At which pressure does the volume per atom of GeAs2Te2S2 (Cm) come to 22.6 Å³, within 0.2 Å³? This was determined from LDA calculations in CP2K. Within this study, runs can be made at 0, 2, 4 and 6 GPa and at no other setting.

We started at 0 GPa, which gives 24.8 Å³.

At this stage the result was too high. It is known that pressure lowers the volume per atom, so 4 GPa was chosen next, giving 22.5 Å³.

No further settings were tried, as this value falls within the tolerance. The search thus required two runs.

A value of exactly 22.6 Å³ corresponds, by interpolation, to roughly 3.83 GPa.